### AlAgO2 (P6_3/mmc): finding the share of Al replaced by As that gives a target lattice parameter c

The aim is to find the share of Al replaced by As at which the lattice parameter c of AlAgO2 (P6_3/mmc) reaches 12.27 Å, within 0.01 Å. Calculations with HSE06 in the unnamed code are used to answer this. Only the settings 0, 5.56, 12.5 and 25 % were available for the runs.

The first run, at 0 %, gives 12.22 Å. The opening run sat at one end of the available settings, and the value it produced was too low. The remaining candidates all lie on one side, so 12.5 % comes next. Its result is 12.27 Å. This meets the target of 12.27 Å within the tolerance, so the search stops after two runs.